### Which of the crystals of space group P6/mmm that contain hydrogen reaches the wanted density

The goal is to find, among 11 crystals of space group P6/mmm that contain hydrogen, one with a density of 4.065 g/cm³ ± 0.200 g/cm³. Each candidate is calculated with PBE in VASP.

The table below lists the known mean atomic mass for every candidate.

\begin{tabular}{lr}
\hline
candidate & mean atomic mass (u) \\
\hline
InH2F3 & 29.0 \\
MgWH5 & 30.5 \\
MgB2H & 11.7 \\
NaCa2H2 & 21.0 \\
EuH4 & 31.2 \\
TaH5 & 31.0 \\
NaMoH4 & 20.5 \\
Sn5H & 99.1 \\
LaH & 70.0 \\
LiH3 & 2.5 \\
InH & 57.9 \\
\hline
\end{tabular}

In earlier results for crystals of space group P6/mmm that contain hydrogen, the density is mostly higher where the mean atomic mass is higher. The search relies on this within these crystals.

We start with Sn5H. Its density comes out as 5.487 g/cm³.

Too high. The next candidate, LaH, has a lower mean atomic mass of 70.0 u and gives 4.026 g/cm³.

This crystal matches the target of 4.065 g/cm³, and the search ends after two runs.